### Protocol: selecting one of the crystals that contain hafnium by its band gap

I want to find, among 9 crystals that contain hafnium, one with a band gap of 2.2 eV, within 0.2 eV. I compute the candidates one after another with RPBE in PySCF. Before these calculations, I had relaxed the crystal structures with PBE. I use the known mean atomic mass of each candidate, given in this table:

```
candidate         structure  mean atomic mass (u)
HfPbO3     cubic perovskite                  86.7
Hf2Ge                I4/mcm                 143.2
HfPtSe2S2              Imm2                  99.3
HfSnO4                P-4m2                  60.2
HfW3C4                P-43m                  97.3
HfO2               P4_2/nmc                  70.2
ZrHfO4                P-4m2                  55.6
HfSi2Ge3                 Cm                  75.4
HfTiO4                P-4m2                  48.4
```

Guide for the search: among crystals that contain hafnium, earlier results show that a higher mean atomic mass mostly comes with a smaller band gap. Run 1: Hf2Ge, with a band gap of 0.0 eV. The last value is too low. I continue with HfPtSe2S2, whose mean atomic mass of 99.3 u is lower, and get 0.5 eV. Since the result falls short of the target, I choose HfO2, with a lower mean atomic mass of 70.2 u. It yields 4.9 eV. I estimate with a straight line through the last two results that the target lies at a mean atomic mass of about 88.1 u. The nearest remaining candidate, HfPbO3 (86.7 u), gives 2.3 eV. That matches the target of 2.2 eV within the tolerance, and I stop after four runs.